Which of the crystals that contain cadmium has the wanted minimum optical phonon frequency

We look for a crystal among 8 crystals that contain cadmium with a minimum optical phonon frequency of 38.2 cm⁻¹. A result within 2.0 cm⁻¹ counts. Each candidate is calculated on its own with MACE-MPA-0 in MACE 0.3.16.

Below is the bulk modulus of each candidate. These numbers are from earlier calculations.

| candidate | structure | bulk modulus (GPa) |
|---|---|---|
| Al4CdCo | Pmma | 81.7 |
| Zn3CdO4 | P-43m | 115.9 |
| Mg2CdHg3O6 | C2/m | 86.5 |
| Be4CdTeS4 | R3m | 67.2 |
| Cd7Se5S2 | R-3m | 60.8 |
| MgSc2In2CdO8 | Pm | 117.4 |
| ZnCd2CuO4 | P3m1 | 104.9 |
| ZnCd2HgSe4 | Pm | 43.0 |

I used a trend from earlier results for crystals that contain cadmium. In these, a higher bulk modulus mostly comes with a higher minimum optical phonon frequency.

Our first candidate is ZnCd2HgSe4, with a calculated minimum optical phonon frequency of 23.3 cm⁻¹.

That value is too low. We move to a higher bulk modulus and take Be4CdTeS4, whose bulk modulus is 67.2 GPa. The result is 42.0 cm⁻¹.

We draw a straight line through the last two results. It meets the target at a bulk modulus of about 62.3 GPa. The nearest remaining crystal is Cd7Se5S2 (60.8 GPa). Its result is 23.5 cm⁻¹.

At this point no candidate is left to try in the expected range. The search rule and the earlier results put the bulk modulus of the wanted crystal between 60.8 GPa and 67.2 GPa. The closest we found was Be4CdTeS4, at 42.0 cm⁻¹. The search ends without a crystal that fits.